Here, 8 crystals that contain lanthanum are candidates for a minimum direct gap of 1.95 eV, with a tolerance of 0.06 eV. Their minimum direct gaps are calculated singly with PBEsol, run in VASP 6.6.1, until one fits. The following table gives the mean nearest-neighbour distance for every candidate, taken from earlier calculations.

```
candidate          mean nearest-neighbour distance (Å)
LaScSe3 (Pnma)                                   2.709
La2S2O (Pnma)                                    2.552
LaLuS3 (C2/m)                                    2.684
LaAlO3 (P6_3/mmc)                                1.965
La2AlGaO6 (I4/m)                                 2.022
LaYGa2O6 (Fm-3m)                                 2.074
LaYMgO4 (I4mm)                                   2.063
LaTaO4 (I-4m2)                                   2.034
```

Among crystals that contain lanthanum, previous calculations indicate that a larger mean nearest-neighbour distance usually goes with a smaller minimum direct gap. This trend informs which candidate to examine next. The search starts with LaTaO4, which gives 2.96 eV. The result exceeds the target, and the search turns to a larger mean nearest-neighbour distance. The choice is La2S2O, at 2.552 Å, which yields 1.98 eV. This crystal is therefore the one sought, and the search ends here.